**Search of crystals of space group R-3m that contain silver for a set value of elastic constant C33**

Which of 12 crystals of space group R-3m that contain silver has an elastic constant C33 of 224 GPa, within 6 GPa? To answer this, the elastic constant C33 is calculated for one candidate at a time with PET-OMat-S in UPET. For each candidate, the formation energy is already known from previous calculations and is tabulated below.

| candidate | formation energy (eV/atom) |
|---|---|
| Li4InAgSi2 | -0.142 |
| Li4InAgGe2 | -0.263 |
| Li4InAgSn2 | -0.325 |
| NiCu2Ag | 0.124 |
| BaAlAg2 | -0.262 |
| Li4InAgPb2 | -0.269 |
| La2Ag17 | -0.114 |
| InAgSeS | -0.339 |
| CoAgW4 | 0.775 |
| Ag2SeS | 0.036 |
| NiAg | 0.268 |
| VAgTe2 | -0.105 |

For crystals of space group R-3m that contain silver, previous results indicate that the formation energy and the elastic constant C33 tend to rise together, a higher formation energy mostly accompanying a higher elastic constant C33. The next candidate is chosen with this in mind.

The first calculation, for VAgTe2, yields 85 GPa.

The value is too low. A crystal with a higher formation energy is taken next, NiAg (0.268 eV/atom), and gives 227 GPa.

Being within the tolerance, this crystal satisfies the search, and no further candidates are examined.